It is to be determined at which biaxial strain in the (11-20) plane the volume per atom of Mg2TeS (P3m1) is 28.410 Å³, with a tolerance of 0.060 Å³. PBE calculations in SIESTA are used for this. Only the settings -2, -1, 0, +1 and +2 % are available for the runs.

A first run was made at 0 %, giving 28.992 Å³. It is known that stretching a crystal usually gives it more volume. As the current value is too high, -1 % is chosen for the next run, and a value of 28.711 Å³ is obtained.

A straight line through the last two runs reaches the target at about -2.1 %. The nearest available setting, -2 %, was run next and gave 28.443 Å³. This agrees with the target of 28.410 Å³ within the tolerance. The search is therefore completed, after three runs.

For reference, the runs are tabulated below in the sequence in which they were performed.

| strain (%) | volume per atom (Å³) |
|---|---|
| 0 | 28.992 |
| -1 | 28.711 |
| -2 | 28.443 |